## The Young's modulus of ZnO (rock salt) as a function of share of Zn replaced by Cu: locating a target value

For ZnO (rock salt), we look for the share of Zn replaced by Cu that gives a Young's modulus of 99.48 GPa, accepting a deviation of 3.00 GPa. The runs are done with SevenNet 0.13.0 at the SevenNet-l3i5 level. The runs can only be carried out at the following settings: 0, 25, 50, 75 and 100 %.

The starting point is 75 %, with a result of 132.15 GPa.

The result lies above the target. Since one run gives no direction, we probe at 100 % and get 101.12 GPa. The target is reached within the tolerance after two runs, and the search is complete.